The question here is at which pressure the volume per atom of InNi2Sb (Immm) reaches 16.51 Å³, within 0.05 Å³. We answer it with PBE calculations in VASP. Runs can be done at 0, 2, 4, 6 and 8 GPa, but not at any setting in between or beyond.

The first run, at 2 GPa, gives 16.17 Å³.

So far the value is too low. Since pressure lowers the volume per atom, the next setting to try is 0 GPa, which gives 16.51 Å³.

That falls close enough to 16.51 Å³, and the search is done.